We search among 14 crystals that contain phosphorus for one whose density equals 3.209 g/cm³ to within 0.090 g/cm³. Each candidate is calculated in turn, using PBE in the unnamed code. We already have the mean atomic mass for all candidates, and it is listed below.

```
candidate   structure  mean atomic mass (u)
In4SbP3          P3m1                  84.2
Ga4InP5           R3m                  54.9
AlGaIn2P4        P3m1                  56.3
AlGa5P6            R3                  46.8
AlGa3B2P6          Cm                  37.0
Ga2SbP          F-43m                  73.0
Al2Ga2AsP3       Fmm2                  45.2
Ga2P3H3O9      P6_3/m                  22.3
Hg2PBr           R-3m                 128.0
Ca2Be4As3P         Cm                  37.2
CoP2           P2_1/c                  40.3
Ga2In2AsP3       Pmm2                  67.1
Al3B3PN5         Amm2                  17.9
FePO4          P3_121                  25.1
```

Since earlier results for crystals that contain phosphorus show that a higher mean atomic mass mostly goes with a higher density, the mean atomic mass of each candidate serves as a guide in choosing which one to try.

The search begins with In4SbP3, which yields 4.860 g/cm³.

That result is too high, so a crystal with a lower mean atomic mass comes next: AlGa5P6, whose mean atomic mass is 46.8 u. It gives 3.722 g/cm³.

If the last two results are joined by a straight line, the target falls at a mean atomic mass of about 29.9 u. The nearest candidate still available is FePO4, at 25.1 u, with a result of 2.784 g/cm³.

A straight line through the last two results puts the target at a mean atomic mass of about 34.9 u. Of the candidates left, AlGa3B2P6 comes nearest, at 37.0 u, and it gives 3.510 g/cm³.

The results gathered so far, read alongside the rule that steered the search, point to a mean atomic mass somewhere between 25.1 u and 37.0 u for the crystal we are looking for. None of the remaining candidates lies in that range, so the search stops here. Of all the crystals computed, AlGa3B2P6 came nearest, at 3.510 g/cm³.